# Target density for H10C14SNO (P2_1/c) and the pressure that yields it

Search for H10C14SNO (P2_1/c): at what pressure is the density equal to 1.558 g/cm³, within 0.008 g/cm³? Each run is an r2SCAN+D3(BJ) calculation in the unnamed plane-wave code. Runs are available only at 0, 0.5, 1, 1.5 and 2 GPa.

The first run is at 1.5 GPa. It gives 1.645 g/cm³. Current value: too high. It is known that pressure raises the density. That points to 0.5 GPa, which gives 1.562 g/cm³. This meets the target of 1.558 g/cm³. No further runs.